The question was which of 12 films with (11-20) faces has an ionisation energy of 5.60 eV, to within 0.10 eV. I calculated the ionisation energy for one candidate at a time with LDA in CP2K 2026.2. Bear in mind that the structures were relaxed with a different method, PBE, before these runs. From earlier calculations, the band gap of each candidate is as follows:

```
candidate            crystal structure    film  band gap (eV)
Ga5As3P2(11-20)                    R3m   4.0 Å          1.624
Al3SbAsP(11-20)                   P3m1   4.1 Å          1.873
CaAl2SiPb(11-20)                  P3m1   4.3 Å          0.765
GaInAs2(11-20)                    P3m1   6.3 Å          0.832
Sc3AlN4(11-20)                    R-3m   7.8 Å          0.154
Al2Ga2AsP3(11-20)                  R3m   9.8 Å          0.915
ZnS(11-20)                         R3m   3.8 Å          2.950
Al2Ga3Sb5(11-20)                   R3m   4.4 Å          1.103
Cs6IClO2(11-20)                  P-6m2  12.2 Å          0.847
Zn2Hg2TeSe2S(11-20)                R3m   6.4 Å          1.117
AlInO3(11-20)                      R3c   7.8 Å          1.561
Al2Ga2PN3(11-20)                  P3m1   8.3 Å          0.736
```

Among films with (11-20) faces, a larger band gap usually goes with a higher ionisation energy, at least in earlier results. That steered which candidates I picked.

The first candidate was AlInO3(11-20), with an ionisation energy of 6.91 eV. With the result too high, I turned to CaAl2SiPb(11-20), which has a smaller band gap (0.765 eV), and obtained 4.48 eV. A straight line through the last two results puts the target at a band gap of about 1.132 eV. Of those left, Zn2Hg2TeSe2S(11-20) comes nearest with 1.117 eV, and it gave 5.65 eV. With 5.65 eV, Zn2Hg2TeSe2S(11-20) is within range of 5.60 eV, which ended the search after three runs.